Among 11 films with (11-20) faces that contain phosphorus, I searched for one with an ionisation energy within 0.040 eV of 5.880 eV, calculating the candidates one at a time with HSE06@PBE in GPAW. All calculations start from structures that I relaxed earlier with PBEsol. Earlier calculations give the band gap of all candidates, as listed below.

```
candidate         crystal structure                    film  band gap (eV)
GaP(11-20)                 wurtzite                   9.6 Å           2.26
Cd4AsPCl2(11-20)                  –  9 Å, As at the surface           1.59
Al3AsP2(11-20)                 P3m1                   5.9 Å           1.02
GaIn2P3(11-20)                 P3m1                  10.1 Å           1.69
Zn2PI(11-20)                    R3m                   4.0 Å           3.51
K2Be2AsP(11-20)               P-6m2                   7.6 Å           2.31
In2AsP(11-20)                  P3m1                   4.2 Å           2.48
B2PN(11-20)                     R3m                   7.2 Å           1.05
AlP(11-20)                 wurtzite                   7.7 Å           2.62
GaAlP2(11-20)                   R3m                   7.7 Å           1.99
AlGa2AsP2(11-20)               P3m1                   3.9 Å           2.57
```

For films with (11-20) faces that contain phosphorus, earlier results indicate that a larger band gap mostly goes with a higher ionisation energy, and I chose the candidates with this in mind.

The first candidate is B2PN(11-20), and its ionisation energy comes out as 5.416 eV.

Since the result is too low, the next candidate has a larger band gap. I chose Cd4AsPCl2(11-20) (1.59 eV), which gives 5.637 eV.

A straight line through the last two results puts the target at a band gap of about 2.18 eV. Of the remaining candidates, GaP(11-20) comes closest (2.26 eV), and it gives 5.896 eV.

So this is the crystal that the search was meant to find, reached after three runs.